Question: which of 12 crystals of three elements has a density of 4.8 g/cm³, within 0.1 g/cm³? The density is calculated with revPBE+D3(BJ) in CP2K, one candidate at a time. The mean atomic mass of each candidate is already known:

| candidate | structure | mean atomic mass (u) |
|---|---|---|
| AlB3N4 | Imm2 | 14.4 |
| Cd2SeS | P3m1 | 84.0 |
| BaSeO4 | F-43m | 46.7 |
| B3SbP2 | Imm2 | 36.0 |
| Ga4InAs5 | I-4m2 | 76.8 |
| B3SbAs2 | Imm2 | 50.7 |
| CaSeO4 | F-43m | 30.5 |
| CuIO4 | I-42m | 42.4 |
| Si3Ge3N8 | Pm | 29.6 |
| Mg3ZnO4 | R-3m | 25.3 |
| MgGeO3 | R-3 | 29.0 |
| Ga2SbP | Cm | 73.0 |

Earlier data on crystals of three elements help here. Those with a higher mean atomic mass tend to have a higher density. So the mean atomic mass points to the next candidate.

1. Ga2SbP is calculated first. It gives 5.1 g/cm³.
2. The last result is too high. So a crystal with a lower mean atomic mass is next: B3SbAs2, with 50.7 u. It gives 5.7 g/cm³.
3. With B3SbAs2 the result got worse, not better. So the mean atomic mass is not the whole story. The search continues. Since the result is too high, the next candidate has a lower mean atomic mass. This is Si3Ge3N8, with 29.6 u. Its result: 4.3 g/cm³.
4. Draw a straight line through the last two results. The target falls at a mean atomic mass of roughly 37.1 u. Next: B3SbP2, with 36.0 u. It gives 4.6 g/cm³.
5. The last two results define a straight line. It meets the target near a mean atomic mass of 40.3 u. Closest left: CuIO4, at 42.4 u, giving 4.8 g/cm³.

This crystal matches the target 4.8 g/cm³. The search stops after five runs.